Which of 13 bismuth-doped crystals has a change in volume per atom of -0.6 %, within 0.1 %? To answer this, candidates are calculated one after another using PBE in the unnamed code. Earlier calculations give the following values of distance to the site's neighbours for the candidates.

```
candidate	crystal structure	defect	mean distance to neighbours (Å)
TiMn2SnO6	R3	Bi-doped, cell of 40 atoms	2.34
FeSb3	Im-3	Bi-doped, cell of 32 atoms	2.62
Ge2Sb2Te5	Cm	Bi-doped, cell of 36 atoms	3.16
HfSn3S8	R-3m	Bi-doped, cell of 48 atoms	2.61
MgCdSn2O6	R3	Bi-doped, cell of 40 atoms	2.25
Si3Sn	C2/m	Bi-doped, cell of 32 atoms	2.75
Mg4Te3S	P3m1	Bi-doped, cell of 32 atoms	2.87
CdPbTe2	R-3m	Bi-doped, cell of 28 atoms	3.20
Rb2NiTe2	Immm	Bi-doped, cell of 35 atoms	2.62
Si5GeN8	I-4	Bi-doped, cell of 56 atoms	2.19
ZrRuO4	Cmmm	Bi-doped, cell of 24 atoms	2.24
Si2GeSn	R3m	Bi-doped, cell of 28 atoms	2.72
Sn4PbTe4Se	Fmm2	Bi-doped, cell of 30 atoms	3.19
```

The choice is guided by earlier results for bismuth-doped crystals, in which a larger distance to the site's neighbours usually accompanies a smaller change in volume per atom.

A first calculation, for Bi-doped ZrRuO4, returns 5.0 %. This is too high, so a crystal with a larger distance to the site's neighbours comes next: Bi-doped Sn4PbTe4Se, whose distance to the site's neighbours is 3.19 Å. It gives -0.6 %. With this the search is complete after two runs: this is the crystal required.